### Reaching a target in-plane stress in Al2Ga2InSb5 (R3m) by adjusting the biaxial strain in the (0001) plane

We seek the biaxial strain in the (0001) plane at which Al2Ga2InSb5 (R3m) has an in-plane stress of -0.989 GPa, to within 0.200 GPa. The answer comes from PET-MAD-S 1.6 calculations run in UPET 0.3.1. The accessible settings are limited to -2, -1, +1 and +2 %.

The first setting tried is +2 %. It gives 1.969 GPa.
So far the value is too high. The relevant fact is that more stretching needs more tensile stress. Accordingly, -1 % is tried next. Its result is -1.065 GPa.
This lies within the tolerance of the target, and the search ends.